Runs with LDA in FLEUR were carried out on BN (P6_3/mmc) to find the biaxial strain in the (0001) plane that gives a band gap of 3.377 eV, within 0.010 eV. Prior to these calculations, all structures were relaxed with rev-vdW-DF2. Calculations can be carried out only at the following settings: -3, -2, -1 and 0 %.

A first run was made at -3 %, giving 3.611 eV. The first run was made at an end of the available range, and the value obtained was too high. Only settings on one side therefore remain, and -2 % is used next. A value of 3.534 eV is obtained. A linear estimate from the last two runs places the target near 0.0 %. The closest available setting is 0 %, where 3.379 eV was obtained. This agrees with the target of 3.377 eV within the tolerance. The search is therefore completed, after three runs.